### Adjusting the biaxial strain in the (0001) plane to obtain a chosen density for Al6P5N (P31m)

At which biaxial strain in the (0001) plane does the density of Al6P5N (P31m) come to 2.41 g/cm³, within 0.01 g/cm³? This question is answered here with PBEsol calculations in VASP 6.6.1. Only the settings -1.2, 0, +1.2 and +2.4 % were available for the runs.

At -1.2 %, the first calculation gives 2.54 g/cm³. Physics gives a clear hint here: stretching a crystal usually lowers its density. With the value too high, the next setting to try was 0 %, and it produced 2.50 g/cm³.

A straight line through the last two runs reaches the target at about +2.7 %, so the next run was made at the nearest available setting, +2.4 %, which gives 2.41 g/cm³. This value is sufficiently close to the target, and so no further runs were needed.